**Finding the right Fermi velocity among crystals of space group P4mm**

We look for a Fermi velocity of 3.451 ×10⁵ m/s, within 0.060 ×10⁵ m/s, among 8 crystals of space group P4mm. The Fermi velocity is calculated with PBEsol in FLEUR, one candidate at a time. Before these calculations, the structures had been relaxed with LDA.

The table below gives the known mean atomic mass of each candidate.

```
candidate,mean atomic mass (u)
CoNiCu2,61.2
CoNiSiGe,54.6
CoNiSiSn,66.1
TiFeNiRe,87.2
Ti2InAg,79.6
TiFeIrRe,120.5
TiFeRhRe,98.2
TiFeCoRe,87.2
```

We can lean on earlier results for crystals of space group P4mm. In those, crystals with a higher mean atomic mass mostly had a lower Fermi velocity. The choice follows this trend.

The first candidate is TiFeIrRe. Its Fermi velocity comes out as 2.826 ×10⁵ m/s. This is too low, so we go to a crystal with a lower mean atomic mass. That is TiFeNiRe, with 87.2 u. Its result is 2.018 ×10⁵ m/s. TiFeNiRe moved us away from the target. The mean atomic mass alone does not decide the result. The search continues. We are below the target. So we look for a lower mean atomic mass. CoNiSiGe, at 54.6 u, gives 3.526 ×10⁵ m/s. The linear estimate from the last two results is a mean atomic mass of about 56.2 u. CoNiCu2, at 61.2 u, is the nearest one left. Its result is 3.498 ×10⁵ m/s. This is the crystal we were looking for.